Find, with PBEsol in VASP 6.6.1, the biaxial strain in the (010) plane that gives DyTaO4 (P2/c) a volume per atom of 12.15 Å³ within 0.02 Å³. Runs are possible only at -1, 0, +1 and +2 %.

Start at 0 %, which gives 12.20 Å³.

The value is too high. Since stretching a crystal usually gives it more volume, the next setting is −1 %, which gives 12.08 Å³.

Result: no setting found. 12.15 Å³ falls between the values for −1 % and 0 %. Closest: 0 % (12.20 Å³). Straight-line estimate: about −0.4 %.